Density across crystals that contain tantalum: finding a match to the target

The question is which of 12 crystals that contain tantalum has a density of 15.420 g/cm³, within 0.300 g/cm³. The density is calculated for one candidate at a time with SevenNet-0 in SevenNet. Below are the candidates together with their mean atomic mass, which is known already.

```
candidate   structure  mean atomic mass (u)
TaOsAs2O8         I-4                  54.1
TaIrO4         Pmn2_1                  72.9
TaWMo            Cmmm                 153.6
Ta3Au           Pm-3n                 185.0
HfTa2W4N7        C2/m                  98.1
Ta2Nb3C2N3       Amm2                  70.7
Ta4C5            I4/m                  87.1
Hf2TaWC4         C2/m                  96.2
HfTaC2           P2/m                  95.9
TaCrO4         I4_1md                  49.5
Ta2NbMoO8         P-1                  56.6
Ta5C6        P6_3/mcm                  88.8
```

Among crystals that contain tantalum, earlier results indicate that a higher mean atomic mass usually goes with a higher density. That trend is used to guide the search.

The search begins with TaOsAs2O8, for which the density is 7.502 g/cm³.

The result is too low, so a crystal whose mean atomic mass is higher comes next. That is TaWMo (153.6 u), which gives 15.253 g/cm³.

That matches the target of 15.420 g/cm³, and the search ends after two runs.